For PtSnS4 (P2/m), the biaxial strain in the (001) plane is sought at which its band gap comes to 0.646 eV, within 0.010 eV, by means of PBE+D3(BJ) calculations performed with GPAW 26.7.0. Calculations are available only at -2, -1, 0, +1 and +2 %, so the answer can be given only in terms of these settings.

The search begins at 0 %, where the calculation yields 0.686 eV. The value lies above the target, but one run alone cannot show which way to go, and a second run at +2 % therefore follows. It gives 0.769 eV. The last two runs, joined by a straight line, suggest that the target lies at about -1.0 %. The next run therefore uses -1 %, the nearest setting available, and gives 0.646 eV. This lies within the tolerance of the target, and the search therefore ends here.